To locate the biaxial strain in the (0001) plane that brings the density of SiGe5 (P-3m1) to 5.10 g/cm³ (tolerance 0.01 g/cm³), we carried out a series of r2SCAN calculations with GPAW. Calculations are available only at the following settings: -3, -2, -1 and 0 %.

An initial calculation at 0 % yields 4.84 g/cm³. It is known that stretching a crystal usually lowers its density. As the value so far was too low, the search moved to −2 %, where the result was 5.01 g/cm³.

The straight line through the last two points meets the target at roughly −3.1 %. We therefore ran −3 %, the nearest available setting, and obtained 5.10 g/cm³. This agrees with the target of 5.10 g/cm³ within the tolerance, and the search ends after three runs.